### Searching crystals of space group I-4 for a target minimum optical phonon frequency

One candidate at a time, calculations with r2SCAN in the unnamed plane-wave code determine the minimum optical phonon frequency until one of 13 crystals of space group I-4 gives 71.0 cm⁻¹ within 6.0 cm⁻¹. The table below lists the mean nearest-neighbour distance for each candidate, taken from earlier calculations.

| candidate | mean nearest-neighbour distance (Å) |
|---|---|
| LiAgB2Se4 | 2.2131 |
| GaCuHg2Te4 | 2.6496 |
| GeSn5N8 | 1.9734 |
| Zn2GaPN4 | 1.7862 |
| GaAgSnS4 | 2.3434 |
| CuAg2PS4 | 2.2217 |
| Mg2VGaP4 | 2.3483 |
| Zn2GeSnAs4 | 2.4724 |
| ScAsO4 | 1.7227 |
| SrCdSn2P4 | 2.5794 |
| ZnAu2GeTe4 | 2.6697 |
| InCu2BSe4 | 2.2406 |
| LiGeBO4 | 1.5866 |

The search relies on a trend from earlier results for crystals of space group I-4: where the mean nearest-neighbour distance is larger, the minimum optical phonon frequency is mostly lower.

The first candidate is Mg2VGaP4. Its minimum optical phonon frequency is 96.1 cm⁻¹.

That is too high, so the next candidate has a larger mean nearest-neighbour distance: Zn2GeSnAs4, with a mean nearest-neighbour distance of 2.4724 Å. It gives 69.8 cm⁻¹.

The crystal therefore fits the target, which ends the search.